## Selecting from crystals that contain magnesium by their minimum direct gaps

The task is to find, among 13 crystals that contain magnesium, one whose minimum direct gap is 3.50 eV within 0.10 eV. Candidates are calculated one by one with LDA, using ABINIT. The structures used here are those obtained from a preceding relaxation with PBEsol. Already available for all candidates is the mean atomic mass, listed in the following table.

| candidate | mean atomic mass (u) |
|---|---|
| Mg6WTeO12 (R-3) | 32.46 |
| MgCdTeSe (P3m1) | 85.82 |
| SrMgTi2O6 (I-42m) | 30.37 |
| MgH2 (Pbcn) | 8.77 |
| MgWO4 (P2/c) | 45.36 |
| MgSiP2 (I-42d) | 28.58 |
| MgH2 (Pnma) | 8.77 |
| MgZn2O3 (Cmc2_1) | 33.84 |
| MgSiAs2 (I-42d) | 50.56 |
| Mg2CdN2 (P-3m1) | 37.81 |
| Mg2SeS (P3m1) | 39.91 |
| MgZnO2 (Cm) | 30.42 |
| MgBe2N2 (P-3m1) | 14.07 |

Earlier results for crystals that contain magnesium show that those with a higher mean atomic mass mostly have a smaller minimum direct gap. This trend guides the choice of candidates.

The search starts with Mg2CdN2. Its minimum direct gap is 0.88 eV.

The result lies below the target. The next candidate therefore has a lower mean atomic mass, namely MgH2 (Pbcn) at 8.77 u, and gives 3.41 eV.

This meets the target: MgH2 (Pbcn) gives 3.41 eV, after two runs in total.